### Finding a target elastic constant C12 among crystals that contain tantalum

We search among 12 crystals that contain tantalum for one with an elastic constant C12 of 117.91 GPa. A difference of 3.00 GPa is allowed. Each candidate is calculated in turn with PBE in VASP. We already have the formation energy for all candidates from earlier calculations. They are listed below.

| candidate | structure | formation energy (eV/atom) |
|---|---|---|
| Ta2Ag | CdI2 type | 0.385 |
| Ba2Ta2O7 | Fd-3m | -2.920 |
| TaAlFe2 | Heusler | -0.461 |
| LuTaO4 | I-4m2 | -3.271 |
| TiTaAl5Co | P4/mmm | -0.241 |
| TaSn2BiO6 | R-3 | -1.714 |
| Ta2W2Mo | I4mm | -0.128 |
| Ta2CoMo | Heusler | -0.138 |
| LiTa2AgO6 | R3 | -2.344 |
| Ta4C3N | Pm-3m | -0.702 |
| Na2TaNbO6 | Fm-3m | -2.587 |
| TaAlRu2 | P4/mmm | -0.659 |

The formation energy helps us here. In earlier results for crystals that contain tantalum, crystals with a higher formation energy mostly also had a higher elastic constant C12.

The search begins with Na2TaNbO6, which gives 71.89 GPa. The result is too low. A crystal with a higher formation energy should help. We choose Ta4C3N, at -0.702 eV/atom, and get 117.38 GPa. With this crystal the search is complete.